# Finding the pressure that gives YSc2N3 (P-3m1) the wanted band gap

The goal is a band gap of 0.329 eV for YSc2N3 (P-3m1), within 0.007 eV. We change the pressure and calculate the band gap with SCAN, using VASP 6.6.1. We did not relax the structures with the same method. The relaxation was done before, with PBE. Only the settings 0, 3, 6 and 12 GPa can be used for the runs.

We start at 0 GPa. The result is 0.365 eV. The first run used the setting at one end of the range, and its value is too high. Only settings on one side are left. The next run uses 6 GPa. It gives 0.300 eV. From the last two runs, a straight line points to about 3.3 GPa. We use 3 GPa, the nearest available setting. The result is 0.333 eV. That meets the target of 0.329 eV. No more runs are needed.